Which of 15 point defects in crystals that contain sulfur reaches a change in volume per atom of -3.4 %, within 0.1 %? Candidates are calculated one after another with PBE+D3(BJ) in the unnamed plane-wave code.

The distance to the site's neighbours of each candidate is known from earlier calculations and is listed below.

```
candidate  crystal structure                                                                defect  mean distance to neighbours (Å)
Mo4Te3S5                P3m1                                             V-doped, cell of 48 atoms                            2.662
NbMoSeS3                P3m1                                             P-doped, cell of 24 atoms                            2.431
PtS2               CdI2 type   P-doped, −0.8% biaxial strain in the (0001) plane, cell of 27 atoms                            2.391
Hf2SeS3                 P3m1                                            As-doped, cell of 24 atoms                            2.639
Ta3NbSeS7               P3m1                                             I-doped, cell of 48 atoms                            2.821
Mo4SeS7                 P3m1                                            Sb-doped, cell of 48 atoms                            2.647
NbWSe2S2               P-6m2                                             P-doped, cell of 24 atoms                            2.447
SnSeS                   P3m1                                            Cl-doped, cell of 36 atoms                            2.786
In4TeSeS2               P3m1  As-doped, −1.5% biaxial strain in the (0001) plane, cell of 32 atoms                            2.586
HfSnSe2S2               P3m1                                            Sb-doped, cell of 24 atoms                            2.901
WMo3Se4S4                 Cm                                                               16.7% V                            2.393
MoSeS                    R3m     P-doped, −3% biaxial strain in the (0001) plane, cell of 36 atoms                            2.401
HfS2               CdI2 type                                            In-doped, cell of 27 atoms                            2.629
In4Te2SeS               P3m1                                            Sb-doped, cell of 32 atoms                            2.790
NiPS3                   C2/m                                                                25% Mg                            2.561
```

The choice is guided by earlier results for point defects in crystals that contain sulfur: where the distance to the site's neighbours is larger, the change in volume per atom is mostly larger as well.

The search starts with I-doped Ta3NbSeS7: change in volume per atom is 1.7 %.

The value is too high. P-doped PtS2, whose distance to the site's neighbours is smaller at 2.391 Å, gives -3.4 %.

P-doped PtS2 meets the target with -3.4 %, after two runs.